Which of 8 crystals of space group P3m1 that contain nitrogen has an estimated Vickers hardness of 4.5 GPa, within 0.5 GPa? We calculate the estimated Vickers hardness one candidate at a time with LDA in CP2K 2026.2.

From earlier calculations, the candidates have the following bulk moduli:

```
candidate  bulk modulus (GPa)
InAlN2                 167.46
AlGa2As2N               92.46
AlGaInN3               175.99
GaInN2                 163.30
In3AsPN                 76.46
Al3P2N                 104.62
AlBN2                  257.98
GaAlN2                 201.77
```

Guided by earlier results, in which crystals of space group P3m1 that contain nitrogen with a higher bulk modulus mostly show a higher estimated Vickers hardness, the search proceeds accordingly. We start with AlGaInN3, whose estimated Vickers hardness comes out as 13.0 GPa. This is too high, so a crystal with a lower bulk modulus follows: AlGa2As2N (92.46 GPa), giving 6.3 GPa. Since the value lies above the target, we turn to In3AsPN, whose bulk modulus is lower at 76.46 GPa. It gives 4.3 GPa. The search stops here: this is the crystal sought.